SrMgHfTiO6 (F-43m): finding the pressure that gives the wanted volume per atom

Which pressure brings the volume per atom of SrMgHfTiO6 (F-43m) to 12.53 Å³, give or take 0.03 Å³? The calculations below, done with SevenNet-0 in SevenNet, settle it. The available runs are at 0, 2, 4 and 8 GPa, and computing at any other setting was not possible.

Starting at 0 GPa, the result is 12.79 Å³. Given that pressure lowers the volume per atom and that the result is too high, 2 GPa is next. That run returned 12.65 Å³. Based on a straight line through the previous two runs, about 3.7 GPa should do it. Running at 4 GPa, the nearest option, gives 12.52 Å³. That is within tolerance of the target, so the search stops here.